A target maximum zone-centre phonon frequency without LO shift among crystals of two elements

Calculations with PET-OMAD-S in UPET are run on one candidate at a time to find which of 8 crystals of two elements has a maximum zone-centre phonon frequency without LO shift of 100 cm⁻¹, within 10 cm⁻¹. Earlier calculations supply the mean nearest-neighbour distance of the candidates, and the table below gathers these values.

```
candidate,mean nearest-neighbour distance (Å)
GaNi (CsCl type),2.490
PbS (rock salt),2.953
Ti2Cd (I4/mmm),2.804
ZrH (P4_2/mmc),2.025
Y4Se3 (R-3m),2.825
W3Mo4 (R3m),2.716
NbP (NiAs type),2.525
CoMo (P4/mmm),2.608
```

Since earlier results for crystals of two elements show that those with a larger mean nearest-neighbour distance mostly have a lower maximum zone-centre phonon frequency without LO shift, the mean nearest-neighbour distance served as a guide in choosing the next candidate.

The search starts with ZrH, whose maximum zone-centre phonon frequency without LO shift comes out at 1348 cm⁻¹.

To bring the value down, the search turns to PbS, which has a larger mean nearest-neighbour distance of 2.953 Å. Its result is 71 cm⁻¹.

Drawing a straight line through the two most recent results places the target near a mean nearest-neighbour distance of 2.932 Å. The nearest remaining candidate is Y4Se3 (2.825 Å), which yields 219 cm⁻¹.

The search ended after three runs without a match. Taken together, the results so far and the rule that guided the search point to a crystal with a mean nearest-neighbour distance between 2.825 Å and 2.953 Å, but none of the untried candidates falls in that range. The closest result was that of PbS, at 71 cm⁻¹.